This search asks which of 11 crystals of space group P6_3/mmc has a mean nearest-neighbour distance of 2.60 Å to within 0.03 Å. Candidates are calculated one by one with PBEsol, using VASP 6.6.1.

The mean atomic mass is already known for every candidate and is listed below.

| candidate | mean atomic mass (u) |
|---|---|
| KSmO2 | 55.4 |
| AgPb3 | 182.4 |
| BaTaTe3 | 140.2 |
| Mg4Ga2O7 | 26.8 |
| SrGaSn | 92.0 |
| PdIrGe | 123.8 |
| LaSiGe | 79.9 |
| Li2CuAs | 38.1 |
| InC | 63.4 |
| NiTe | 93.1 |
| HfMo2N3 | 68.7 |

Earlier results for crystals of space group P6_3/mmc show that those with a higher mean atomic mass mostly have a larger mean nearest-neighbour distance. This guides the choice of candidates.

The search begins with BaTaTe3. Its calculated mean nearest-neighbour distance is 2.98 Å. The result is above the target. Next is NiTe, with a lower mean atomic mass of 93.1 u, which gives 2.58 Å. This crystal meets the target of 2.60 Å, so the search stops after two runs.